Target volume per atom for KCu4S3 (P4/mmm) and the biaxial strain in the (001) plane that yields it

This entry searches for the biaxial strain in the (001) plane at which KCu4S3 (P4/mmm) has a volume per atom of 17.162 Å³, within 0.030 Å³. All runs use r2SCAN in the unnamed code. Runs are available only at -2, -1, 0, +1 and +2 %.

At 0 %, the first run gives 17.289 Å³. The value is too high, and stretching a crystal usually gives it more volume. So −2 % comes next. It gives 17.005 Å³. A linear estimate from the last two runs puts the target at about −0.9 %. The next run is at −1 %, the nearest setting. Result: 17.146 Å³. This is within the tolerance. The search ends.

The table below gives every run described above, in order.

| strain (%) | volume per atom (Å³) |
|---|---|
| 0 | 17.289 |
| −2 | 17.005 |
| −1 | 17.146 |